Using the unnamed code with r2SCAN, we search for the share of Se replaced by S at which the mean nearest-neighbour distance of LiIn2BiSe2 (I-4m2) equals 2.5581 Å to within 0.0030 Å. We are restricted here to a fixed set of settings, namely 0, 25, 50, 75 and 100 %.

Our starting point is 25 %. There the result is 2.6042 Å. The value is above the target. With only one run we cannot yet tell the direction, so we try 75 % next, which gives 2.5657 Å. That step helped, though not enough, so we continue to 100 %. The result there is 2.5584 Å. This is within the tolerance, so the search ends here.

To close, the runs are set out below in the sequence in which they were done.

```
share replaced (%)	mean nearest-neighbour distance (Å)
25	2.6042
75	2.5657
100	2.5584
```